**Dependence of the minimum direct gap of AlGa4In3P8 (Pm) on shear strain between [100] and [010]**

The question addressed here is at which shear strain between [100] and [010] the minimum direct gap of AlGa4In3P8 (Pm) comes to 1.440 eV within 0.008 eV. Calculations with r2SCAN in VASP provide the answer. Runs can be carried out at 0, +2.25, +4.5 and +6.75 %, and at no other setting.

The opening run is made at +6.75 % and gives 1.286 eV. The value from the first run, made at the end of the available range, is too low. The search accordingly moves to the settings that remain on one side, beginning with +2.25 %, which gives 1.409 eV. The direction was correct but the change too small. A run further on, at 0 %, yields 1.439 eV. The target of 1.440 eV is thereby met within the tolerance, and the search ends after three runs.